The strain along [100] under uniaxial stress at which the mean nearest-neighbour distance of Sr2TiNbO6 (I4/m) reaches 2.1137 Å, within 0.0009 Å, was sought by calculations at the r2SCAN level with VASP. Only the settings -2, -1, 0, +1 and +2 % can be used for the runs.

The starting point was 0 %, for which 2.1254 Å was found. A value that is too high has been obtained up to this point. Since stretching a crystal usually moves its atoms apart, the setting -2 % is selected next, and the result is 2.1143 Å. The target of 2.1137 Å is thus met within the tolerance, and the search is ended after two runs.